Which biaxial strain in the (001) plane gives GaInP2 (P-4m2) a mean nearest-neighbour distance of 2.444 Å, to within 0.002 Å? This is determined by calculations with PBE in CP2K. The available settings are -2, -1, 0, +1 and +2 %, and runs at any other setting are not possible.

The search begins at 0 %, which gives 2.453 Å.

The search moves to −1 %, because the value is too high and stretching a crystal usually moves its atoms apart. At −1 % the result is 2.444 Å.

That meets the target of 2.444 Å. Search complete.